## Finding the thickness of a film with (001) faces that gives HfO2 (I4_1/amd) the wanted electron affinity

We're searching for the thickness of a film with (001) faces that gives HfO2 (I4_1/amd) an electron affinity of 2.302 eV, plus or minus 0.010 eV, by running PBE in VASP 6.6.1 at several settings. We can only run the calculation at a fixed set of settings, namely 5.3, 7.9, 10.6 and 13.2 Å.

The first run, at 13.2 Å, gives 2.352 eV. So the opening run was at the edge of the range, and it gave too high a value. There is no room to go further out, which means every remaining candidate is on one side. We take 7.9 Å next and get 2.190 eV. The target lies between the results at 7.9 Å and 13.2 Å, so we try 10.6 Å, which sits between them. It gives 2.305 eV. That meets the target of 2.302 eV within the tolerance. The search took three runs in total.